### Adjusting biaxial strain in the (001) plane to reach a chosen strain normal to the plane in Zn3HgTe2Se2 (Pmm2)

For Zn3HgTe2Se2 (Pmm2), I searched for the biaxial strain in the (001) plane that brings the strain normal to the plane to 1.1 % ± 0.1 %. All runs used PET-OMat-S in UPET. Calculations can be carried out at -1, -0.5, +0.5 and +1 % and at no other setting.

I started at +1 % and obtained -1.2 %.
The value so far is too low. Since a crystal that is stretched in a plane usually gets thinner across it, I moved to -0.5 %, which gave 0.6 %.
From a straight line through the last two runs I expected the target near -0.92 %. The run at -1 %, the nearest setting, gave 1.2 %.
The result lies within the tolerance of the target, so no further runs are needed.

The table below lists all runs described above in the order in which I made them.

```
strain (%)  normal strain (%)
1                        -1.2
-0.5                      0.6
-1                        1.2
```